### Finding the pressure that gives SiO2 (P6_322) the wanted lattice parameter a

So here's the problem: for SiO2 (P6_322), what pressure gives a lattice parameter a of 4.7936 Å, to within 0.0200 Å? We'll work it out with BLYP calculations in Quantum ESPRESSO. The set of possible runs is limited to 0, 2, 4, 6 and 8 GPa.

Starting at 0 GPa, the result is 5.1632 Å.

The current value is too high. It is known that pressure usually shortens the lattice parameters. Following that, the next setting is 2 GPa, with a result of 5.0359 Å.

If we draw a straight line through the last two runs, it reaches the target at about 5.8 GPa. The nearest setting we can use is 6 GPa, and that gives 4.8496 Å.

A linear estimate from the last two points puts the target near 7.2 GPa. So we go to 8 GPa, the closest available setting, and get 4.7841 Å.

That is within the tolerance, so the search ends here, after four runs.